### Volume per atom of LiLaZn4Ge4 (P4mm) as a function of strain along [110] under uniaxial stress

For LiLaZn4Ge4 (P4mm), the aim is a volume per atom of 19.04 Å³ within 0.02 Å³, reached by varying the strain along [110] under uniaxial stress. The runs use PBEsol in VASP 6.6.1. Calculations are available only at the settings -3, -1.5, 0, +1.5 and +3 %.

At -3 %, the initial run gives 18.60 Å³. It is known that stretching a crystal usually gives it more volume. As the result so far is too low, the search moves to -1.5 %, where the value is 18.73 Å³. The last two runs, joined by a straight line, point to roughly +2.1 %. At +1.5 %, the closest setting that can be used, the result is 18.89 Å³. A linear estimate from the last two results places the target near +4.3 %. The closest setting available, +3 %, yields 19.03 Å³. The result therefore matches the target of 19.04 Å³ within the tolerance, and no further runs are needed.